Among 13 crystals of space group P3m1, one is sought whose minimum optical phonon frequency is 151 cm⁻¹ within 4 cm⁻¹. Calculations with LDA in SIESTA 5.4.2 are run on one candidate after another.

Here is the volume per atom of each candidate, from earlier calculations.

```
candidate,volume per atom (Å³)
MgGeN2,11.90
ZnCdHgSe3,25.38
Si5Sn,21.93
LiGaS2,19.18
SiGe,21.17
W2Te2SeS,21.01
Zn2AsBr,24.14
Li4I3Cl,26.78
CdZnS2,21.44
Zn4Hg2Te3Se3,26.19
ScInN2,14.51
Cd2HgSeS2,25.35
Zn2BiBr,29.46
```

The choice is guided by earlier results for crystals of space group P3m1. There, crystals with a larger volume per atom mostly had a lower minimum optical phonon frequency. Candidate one is CdZnS2, which gives 52 cm⁻¹. The value falls short, so we pick ScInN2, with a smaller volume per atom of 14.51 Å³. Its result is 123 cm⁻¹. Since the result is too low, we turn to MgGeN2, which has a smaller volume per atom (11.90 Å³). It gives 149 cm⁻¹. This is the crystal we were looking for, so the search stops here.